The search seeks, among 14 films that contain aluminium, one with an electron affinity of 4.5 eV to within 0.1 eV, calculating each candidate in turn with PBE in GPAW. For each candidate, the band gap from earlier calculations is as follows.

| candidate | crystal structure | film | band gap (eV) |
|---|---|---|---|
| Al3Ga2SbAs4(11-20) | R3m | 8.3 Å | 1.0 |
| AlGa3SbAs3(11-20) | P3m1 | 10.3 Å | 1.0 |
| Sc2AlIn2N5(010) | Imm2 | 4.6 Å | 0.9 |
| InAlSb2(11-20) | P3m1 | 6.8 Å | 0.5 |
| Al2In2BP5(010) | Cm | 7.7 Å | 1.2 |
| Al3Ga3Bi2SbAs3(010) | Cm | 12.8 Å | 0.6 |
| Al2AsP(11-20) | P3m1 | 4.0 Å | 2.1 |
| Al2SbAs(100) | P-4m2 | 14.8 Å | 0.5 |
| Al2SbP(11-20) | R3m | 8.3 Å | 0.9 |
| AlCuTe2(110) | I-42d | 10.8 Å | 1.0 |
| Al2GaSbAs2(100) | I-4m2 | 4.2 Å | 1.2 |
| CaLaAlO4(100) | I4mm | 5.6 Å | 2.1 |
| Al3PN2(110) | Cmc2_1 | 15.1 Å | 2.4 |
| GaAlP2(11-20) | P3m1 | 7.7 Å | 1.8 |

Among films that contain aluminium, a larger band gap has mostly gone with a smaller electron affinity in earlier results. The choice of candidates follows this rule.

The first candidate, Al2AsP(11-20), gives an electron affinity of 3.7 eV. Since the value is too low, Al2In2BP5(010) follows, with its smaller band gap of 1.2 eV. The result is 4.2 eV. The last two results, joined by a straight line, point to a band gap near 0.7 eV. Among those left, Al3Ga3Bi2SbAs3(010) at 0.6 eV is closest, and it gives 3.9 eV. Against the rule of thumb, Al3Ga3Bi2SbAs3(010) lies further from the target, a sign that band gap is not all that counts. To raise the result, InAlSb2(11-20), with a smaller band gap of 0.5 eV, is calculated next: 4.4 eV. This meets the target of 4.5 eV within the tolerance, so the crystal is the one looked for.